**Setting biaxial strain in the (0001) plane to reach a chosen volume per atom in NbW3S8 (P-6m2)**

The volume per atom of NbW3S8 (P-6m2) is to be brought to 18.112 Å³, within 0.070 Å³, by adjusting the biaxial strain in the (0001) plane. All runs use PBE+D3(BJ) in VASP 6.6.1. The runs were restricted to -1.5, 0, +1.5 and +3 %, and no other settings can be evaluated.

At 0 %, the initial calculation yields 17.662 Å³.

At this stage the result is too low. It is known that stretching a crystal usually gives it more volume. The search therefore moves to +1.5 %, where the value is 18.120 Å³.

This meets the target within the tolerance. The search concludes after two runs.